# Share of Se replaced by S required for a given volume per atom of CdPb3Te2Se2 (R-3m)

The aim is to find the share of Se replaced by S at which CdPb3Te2Se2 (R-3m) has a volume per atom of 29.79 Å³, within 0.08 Å³. The volume per atom is calculated with PBEsol in SIESTA 5.4.2. Only the settings 0, 33.3, 50, 83.3 and 100 % are accessible to the calculations.

The search starts at 100 %, which gives 28.24 Å³. The first run used the outermost setting and gave a value that is too low. Only settings on one side remain, so the next run uses 83.3 %. It gives 28.49 Å³. The previous step went the right way but fell short. At 50 %, further along, the result is 29.01 Å³. Fitting a straight line to the last two results puts the target near 0 %. The run is made at 0 %, the nearest available setting, and gives 29.75 Å³. With this result inside the tolerance of the target, the search is complete.